**Screening crystals of 5 elements for a target Young's modulus**

This section describes a search among 10 crystals of 5 elements for one whose Young's modulus equals 183.34 GPa, within 9.00 GPa. Each candidate is calculated individually with MACE-MPA-0 in MACE. The table below lists the previously calculated mean nearest-neighbour distance for each of the candidates.

```
candidate,structure,mean nearest-neighbour distance (Å)
LiTiSnBiO6,R3,2.0477
AlCdCuHgSe4,I-4,2.5060
CdCu2GeSe2S2,C2,2.3654
LaScAlBiO6,R3,2.0472
HfTa2NbV2C4,Pm,2.1393
CoPdPt2Si2Ge2,I4mm,2.4346
ZrHfGeSnO6,R3m,2.0505
Si4GeSn2PbO16,Cm,1.8549
Zn4Si2GeSnN8,P1,1.8605
InFeCo4NiSb,R3m,2.5265
```

Among crystals of 5 elements, a larger mean nearest-neighbour distance has mostly been found together with a lower Young's modulus in earlier results, and the search is directed accordingly.

The search begins with HfTa2NbV2C4. Its Young's modulus is calculated to be 287.33 GPa. The target has been exceeded, which calls for a larger mean nearest-neighbour distance. The next candidate is AlCdCuHgSe4, with 2.5060 Å, and the result is 46.82 GPa. Fitting a straight line to the last two points gives a mean nearest-neighbour distance of roughly 2.2979 Å for the target. Among the candidates left, CdCu2GeSe2S2, with 2.3654 Å, is closest. Its result is 58.16 GPa. The search ends without a match. Based on the results so far and the rule that guided the search, the wanted crystal should have a mean nearest-neighbour distance between 2.1393 Å and 2.3654 Å, but none of the remaining candidates falls in that interval. After three runs, the closest result was that of HfTa2NbV2C4, at 287.33 GPa.